Which of the crystals of space group R-3m reaches a target Young's modulus

Among 12 crystals of space group R-3m, we look for one with a Young's modulus of 61 GPa, within 4 GPa, calculating each candidate separately with PET-OMAD-S in UPET.

For each candidate, the volume per atom is already available from earlier calculations.

```
candidate	volume per atom (Å³)
Ge2SeS	20.23
Cu	11.33
Sc4AlN5	10.56
ZrSn3Se8	26.00
K4BeP2	31.27
ZnPbTe2	27.52
Ge2TeS	22.30
NaAg4Sb2	21.94
Cd2TeS	23.24
HgPbTe2	30.00
CsYS2	27.88
CdPbTe2	29.95
```

The choice here is guided by earlier results for crystals of space group R-3m: a larger volume per atom mostly comes with a lower Young's modulus. First in line is Cu, with a calculated value of 142 GPa. This is too high, so a crystal with a larger volume per atom is tried next: Ge2SeS, whose volume per atom is 20.23 Å³. It gives 89 GPa. A linear estimate from the last two results places the target near a volume per atom of 24.93 Å³. The closest remaining candidate is ZrSn3Se8 (26.00 Å³), which yields 53 GPa. Next comes Cd2TeS, whose volume per atom of 23.24 Å³ is closest to the linear estimate of 24.72 Å³. Its result is 62 GPa. This is the crystal that was sought, and no further candidates need to be checked.